Finding the biaxial strain in the (010) plane that gives La2AlSi (Amm2) a wanted volume per atom

The question is which biaxial strain in the (010) plane gives La2AlSi (Amm2) a volume per atom of 25.3 Å³, allowing a deviation of 0.1 Å³. I answer it with VASP, at the PBEsol level. The available settings are limited to -4.5, -3, -1.5 and 0 %. No other settings can be run.

At 0 % the result is 26.2 Å³.

Because stretching a crystal usually gives it more volume, a value that is too high tells me which side to search. I choose −3 % and obtain 25.3 Å³. So −3 % is the answer, with 25.3 Å³, reached in two runs.